# Search over pressure for a target change in volume per atom in H9C11O (P-1)

We have been determining, by calculation with rVV10 in the unnamed code, which pressure gives H9C11O (P-1) a change in volume per atom of −6.3 % to within 0.5 %. The set of settings we were able to run comprises 1, 2, 3 and 4 GPa and nothing else.

A first run at 4 GPa yielded −15.1 %. Since the first result was too low and had come from a setting at the edge of the range, every remaining candidate lay on a single side of it. The search moved to 2 GPa, and this run gave −10.0 %. Following a straight line through the previous two results, we expected to meet the target at about 0.5 GPa. The closest available setting, 1 GPa, gave −6.1 %. That is close enough to the target of −6.3 %, and no further runs were needed.